Finding the strain along [100] under uniaxial stress that gives V2O5 (P2_1/m) the wanted density

The aim here is to find the strain along [100] under uniaxial stress at which V2O5 (P2_1/m) has a density of 3.82 g/cm³, within 0.01 g/cm³. The calculations use r2SCAN+D3(BJ) in the unnamed plane-wave code. Runs exist for -1.2, 0, +1.2 and +2.4 % and for no other settings.

At 0 %, the first result is 3.85 g/cm³.

The value so far is too high. Since stretching a crystal usually lowers its density, the next setting to try is +1.2 %, which gives 3.82 g/cm³. This lands within the tolerance around the target of 3.82 g/cm³, so no further runs are needed.